Finding the right volume per atom for a chosen pressure in Ga (bcc)

Our target is a pressure of -2.4 GPa for Ga (bcc), within 0.4 GPa, and the setting to vary is the volume per atom. Each run is a revPBE calculation in VASP 6.6.1. Only certain settings are open to the calculations here, namely 17.333, 18.119, 18.908, 19.696, 20.484, 21.271 and 22.059 Å³.

A first calculation at 18.119 Å³ comes out at 4.7 GPa. Because a smaller volume means a higher pressure, a value that is too high points towards 19.696 Å³. Running that setting yields 0.1 GPa. On a straight line through the last two points, the target falls at about 20.55 Å³. The closest setting we can use is 20.484 Å³, and it yields -1.5 GPa. A linear estimate from the last two runs points to roughly 20.93 Å³, so the next run is at 21.271 Å³, the nearest available, giving -2.7 GPa. That settles it: 21.271 Å³ gives -2.7 GPa, close enough to -2.4 GPa, after four runs.

For reference, all the runs are gathered in the table that follows, in the order they were made.

| volume per atom (Å³) | pressure (GPa) |
|---|---|
| 18.119 | 4.7 |
| 19.696 | 0.1 |
| 20.484 | -1.5 |
| 21.271 | -2.7 |